## Determination of the strain along [110] under uniaxial stress at which LaAlGe (I4_1md) attains a specified volume per atom

Which strain along [110] under uniaxial stress gives LaAlGe (I4_1md) a volume per atom of 23.940 Å³, to a tolerance of 0.030 Å³? Runs with PBE in GPAW settle the question. The settings open to calculation are restricted to -0.75, 0, +0.75 and +1.5 %.

A first run at 0 % gives 23.736 Å³. The search has so far produced a value that is too low. Because stretching a crystal usually gives it more volume, it proceeds to +0.75 %, where the result is 23.863 Å³. A straight line through the last two runs reaches the target at about +1.20 %. The nearest available setting, +1.5 %, gives 23.990 Å³. No available setting meets the target. Settings +0.75 % and +1.5 % are adjacent and bracket 23.940 Å³, yet both miss it by more than the tolerance. The nearer result, 23.990 Å³, comes from +1.5 %, and a straight line between the two results crosses the target at roughly +1.20 %.